### Tuning the density of SiGe3 (P3m1) by biaxial strain in the (0001) plane

The aim is to find the biaxial strain in the (0001) plane at which the density of SiGe3 (P3m1) reaches 4.62 g/cm³, within 0.02 g/cm³. This is determined from r2SCAN calculations in GPAW. Only the following settings can be computed: -1.5, 0, +1.5 and +3 %.

Starting at +3 %, the result is 4.39 g/cm³. So far the result is too low. It is known that stretching a crystal usually lowers its density. This points to +1.5 % as the next setting, and it gives 4.50 g/cm³. The last two runs define a straight line that meets the target at about -0.1 %. Running at the nearest available setting, 0 %, gives 4.61 g/cm³. This is within the tolerance, and the search ends here.